Calculations with r2SCAN in VASP are used to find the biaxial strain in the (0001) plane that brings the maximum zone-centre phonon frequency without LO shift of WMo2 (CdI2 type) to 232.00 cm⁻¹ within 2.00 cm⁻¹. Only the following settings can be evaluated: 0, +1.2, +2.4 and +3.6 %.

The first run, at 0 %, gives 242.23 cm⁻¹. The opening run was placed at the end of the range and returned a value above the target. This leaves candidate settings on one side only. The run at +1.2 % follows and yields 231.89 cm⁻¹. This meets the tolerance, and the search is complete after two runs.